### Screening crystals that contain nitrogen for a target minimum direct gap

Here the question is which crystal among 12 crystals that contain nitrogen reaches a minimum direct gap of 2.096 eV, within 0.080 eV. We calculate the minimum direct gap candidate by candidate with LDA in Quantum ESPRESSO. All calculations start from structures that were relaxed with PBEsol in a previous step. Below you find the mean atomic mass of each candidate, taken as known before the search starts.

| candidate | mean atomic mass (u) |
|---|---|
| Al2GaBN4 (I-4) | 24 |
| Sr2IN (R-3m) | 79 |
| ScAlN2 (R3m) | 25 |
| ScGaInN3 (Imm2) | 45 |
| Sc2AlN3 (R3) | 26 |
| ScInN2 (Pmma) | 47 |
| HfZnN2 (I4_1/amd) | 68 |
| Sc3GaN4 (Pmmm) | 33 |
| Si5GeN8 (F-43m) | 23 |
| ScAl5N6 (C2/m) | 22 |
| Al3P2N (Cmc2_1) | 26 |
| Si2GeN4 (Imma) | 26 |

Among crystals that contain nitrogen, earlier results show that the minimum direct gap is mostly smaller when the mean atomic mass is higher, which gives us a sensible order in which to test the candidates.

We start with ScAlN2, whose minimum direct gap comes out as 3.093 eV. The result lies above the target. Following the rule of thumb, we pick a crystal whose mean atomic mass is higher, namely ScGaInN3 (45 u), and obtain 1.427 eV. A straight line through the last two results puts the target at a mean atomic mass of about 37 u. Nearest remaining: Sc3GaN4 (33 u), which gives 0.370 eV. Contrary to the rule of thumb, Sc3GaN4 takes us further from the target. Clearly the mean atomic mass does not decide everything, and the search goes on. Since we are below the target, the next candidate should have a lower mean atomic mass. We choose Sc2AlN3, whose mean atomic mass is 26 u, and get 2.074 eV. This matches the target of 2.096 eV, so the search stops after four runs.